## Selection among crystals of two elements by effective hole mass

This entry searches 10 crystals of two elements for an effective hole mass of 0.19 mₑ. A deviation of 0.02 mₑ is accepted. Each candidate is calculated in turn with r2SCAN in GPAW 26.7.0.

The minimum direct gap of every candidate is known from earlier calculations. It is listed below.

```
candidate    structure  minimum direct gap (eV)
GeTe               R3m                     0.81
InBr              Cmcm                     1.57
SiGe9             Imm2                     0.68
Si5Sn             Imm2                     0.78
InBr3             R-3c                     1.55
LiO           P6_3/mmc                     2.83
Au2S             Pn-3m                     2.39
BeSe          wurtzite                     4.58
InCl         rock salt                     1.53
GaN        zinc blende                     2.14
```

Among crystals of two elements, a larger minimum direct gap mostly goes with a larger effective hole mass. This rule comes from earlier results. It is used to pick the next candidate.

The first candidate is SiGe9. Its effective hole mass comes out as 0.07 mₑ.

The result falls short. Next comes GeTe, with a larger minimum direct gap of 0.81 eV. The calculation gives 0.18 mₑ.

This result meets the target of 0.19 mₑ. The search ends with this crystal.